To find which of 16 crystals that contain strontium has a maximum zone-centre phonon frequency without LO shift within 30 cm⁻¹ of 833 cm⁻¹, I calculated the candidates in turn with PBEsol, using VASP.

I already had the mean atomic mass for all of them:

| candidate | structure | mean atomic mass (u) |
|---|---|---|
| Sr2HfTiO6 | Amm2 | 49.76 |
| Ba2SrO3 | Cmcm | 68.38 |
| Sr2ZrTiO6 | Fm-3m | 41.03 |
| SrCaSn2O6 | Amm2 | 46.11 |
| SrHfSb2Te2 | P4mm | 127.47 |
| SrCd3F8 | Pm-3m | 48.07 |
| Sr2PtSO6 | C2/m | 49.84 |
| Sr2TaBiO6 | R-3 | 66.12 |
| SrSnO3 | I4/mcm | 50.87 |
| SrGeSn | P-6m2 | 92.99 |
| Sr4GeBr4 | P-43m | 82.53 |
| SrTaNO2 | P4mm | 62.91 |
| Sr2SiCN4 | C2/m | 33.92 |
| BaSrF4 | P4/mmm | 50.16 |
| SrSn2 | P6/mmm | 108.35 |
| Sr2Cu2SeSF2 | P4mm | 56.42 |

Earlier results for crystals that contain strontium show that those with a higher mean atomic mass mostly have a lower maximum zone-centre phonon frequency without LO shift, so I used that to guide my choice.

First up was Sr2SiCN4, at 2010 cm⁻¹. Too high. Next I took SrGeSn, whose mean atomic mass is higher (92.99 u), and got 181 cm⁻¹. A linear estimate from the two latest results gives a mean atomic mass near 71.93 u. I picked Ba2SrO3, whose mean atomic mass of 68.38 u is closest, and found 444 cm⁻¹. As the last result was too low, the search moved to a lower mean atomic mass and took SrCaSn2O6 (46.11 u), giving 767 cm⁻¹. Following a straight line through the last two results, the target lies at a mean atomic mass of about 41.56 u. The nearest crystal left is Sr2ZrTiO6 (41.03 u), and its result was 844 cm⁻¹. So this one fits, and I did not need to look further.